The task is to find, among 9 crystals of the WC type, a crystal with a degree of spin polarisation near the Fermi level of 62.0 % to within 2.0 %. Each candidate is calculated in turn with r2SCAN in VASP. The crystal structures used here had been relaxed beforehand with a different method, PBEsol.

Each candidate's mean atomic mass, already known, appears in the table below.

```
candidate  mean atomic mass (u)
FePt                        125
VC                           31
CoNi                         59
CoPt                        127
NiPt                        127
HfV                         115
CuRh                         83
VMn                          53
CoAg                         83
```

Earlier results for crystals of the WC type show that those with a higher mean atomic mass mostly have a higher degree of spin polarisation near the Fermi level, and this guided the choice of candidates.

We begin with HfV, which gives 42.0 %. Since the result lies below the target, we turn to a crystal with a higher mean atomic mass, namely CoPt (127 u), which yields 64.1 %. Since the result lies above the target, we turn to a crystal with a lower mean atomic mass, namely FePt (125 u), which yields 60.8 %. The search thus ends with this crystal as the one that was sought.